### How the strain along [110] under uniaxial stress sets the mean nearest-neighbour distance of Ba2ZrTiO6 (P4/mmm)

The task: find the strain along [110] under uniaxial stress at which Ba2ZrTiO6 (P4/mmm) has a mean nearest-neighbour distance of 2.1826 Å, give or take 0.0007 Å. Calculations with revTPSS, run in VASP, will answer it. For this question, the allowed settings are -1.5, 0, +1.5 and +3 %. A run at any other setting is not possible.

Starting at 0 %, the result is 2.1870 Å. So far the value is too high. Since stretching a crystal usually moves its atoms apart, the next setting should lie on the side this points to, so we try −1.5 %. It gives 2.1827 Å. Here the result matches the target of 2.1826 Å within the tolerance, and the search ends.